## On the strain along a shortest lattice vector under uniaxial stress required for a given band gap of PdPtSe2S2 (single layer)

The question is at which strain along a shortest lattice vector under uniaxial stress the band gap of PdPtSe2S2 (single layer) reaches 1.45 eV, within 0.01 eV. I approached it with r2SCAN calculations in GPAW 26.7.0. These values refer to structures relaxed beforehand with PBE. Runs are possible at 0, +0.5, +1 and +1.5 % and at no other settings.

At +1 %, the calculation gives 1.41 eV.

This falls short of the target. To find out which direction raises it, a second run at +1.5 % was made, giving 1.38 eV.

Linearly, the target would be reached at about +0.33 %. The nearest setting available is +0.5 %, and it yields 1.44 eV.

The result is within the tolerance, which ends the search after three runs.